### Tuning the mean nearest-neighbour distance of Sn (diamond) through the strain along [110] under uniaxial stress

The aim of this part of the work was to locate the strain along [110] under uniaxial stress for which the mean nearest-neighbour distance of Sn (diamond) equals 2.8273 Å within a tolerance of 0.0008 Å. The calculations were carried out with PET-OMAD-S in UPET. Since runs are possible only at -2.4, -1.6, -0.8 and 0 %, the answer is restricted to these values.

The search started from -1.6 %, which gives a value of 2.8163 Å. It is known that stretching a crystal usually moves its atoms apart. As the current result was too low, this pointed to -0.8 % as the next setting, and the run there gave 2.8215 Å. Drawing a straight line through the last two points suggests that the target is reached at roughly +0.09 %. At the nearest available setting, 0 %, the calculation yields 2.8272 Å. This is close enough to the target of 2.8273 Å to fall within the tolerance, which ended the search.

The following table reports each of these runs in turn, following the order in which they were performed.

| strain (%) | mean nearest-neighbour distance (Å) |
|---|---|
| -1.6 | 2.8163 |
| -0.8 | 2.8215 |
| 0 | 2.8272 |